The search covers 12 crystals that contain calcium, of which one with a band gap of 4.18 eV, to within 0.20 eV, is required. Each candidate is calculated individually with r2SCAN+D3(BJ) in the unnamed code. Each candidate is listed below with its mean atomic mass, which does not need to be calculated.

```json
[
  {"candidate": "CaCuAuSn2", "structure": "P2/c", "mean atomic mass (u)": 107.60},
  {"candidate": "CaClF", "structure": "P4/nmm", "mean atomic mass (u)": 31.51},
  {"candidate": "CaO", "structure": "rock salt", "mean atomic mass (u)": 28.04},
  {"candidate": "Ca3NbVO8", "structure": "Cm", "mean atomic mass (u)": 30.16},
  {"candidate": "Ca2SF2", "structure": "P-3m1", "mean atomic mass (u)": 30.04},
  {"candidate": "CaCuSn2O4", "structure": "P4mm", "mean atomic mass (u)": 50.63},
  {"candidate": "CaOs4Sb12", "structure": "Im-3", "mean atomic mass (u)": 133.07},
  {"candidate": "CaCl2O4", "structure": "Ccce", "mean atomic mass (u)": 25.00},
  {"candidate": "Ca2AlAgS4", "structure": "I-42m", "mean atomic mass (u)": 42.91},
  {"candidate": "BaCaAlRuO6", "structure": "F-43m", "mean atomic mass (u)": 40.15},
  {"candidate": "Ba2Sr2CaO5", "structure": "Cm", "mean atomic mass (u)": 57.00},
  {"candidate": "CaMg3Se4", "structure": "Cm", "mean atomic mass (u)": 53.61}
]
```

Earlier results for crystals that contain calcium show that those with a higher mean atomic mass mostly have a smaller band gap, and this guides the choice of candidates. The first calculation, for Ca3NbVO8, gives a band gap of 3.97 eV. Since the value falls short of the target, the next candidate should have a lower mean atomic mass. The choice falls on CaO (28.04 u), which gives 4.20 eV. This crystal thus satisfies the criterion, and the search ends here.